## Pressure and the lattice parameter c of GaBP2 (P-4m2)

In this example, runs with PBEsol in ABINIT are made at different settings of pressure until the lattice parameter c of GaBP2 (P-4m2) lies within 0.009 Å of 5.077 Å. The admissible settings are 0, 5, 10, 15 and 20 GPa, and no values between them are computed.

The search starts at 0 GPa. The result there is 5.136 Å.

The value so far is too high. Since pressure usually shortens the lattice parameters, the next setting is 10 GPa, which gives 5.034 Å.

The last two results, joined by a straight line, meet the target at about 5.8 GPa. At 5 GPa, the available setting closest to this, the result is 5.080 Å.

Since this value is within the tolerance, no further run is needed. In total, the search took three runs.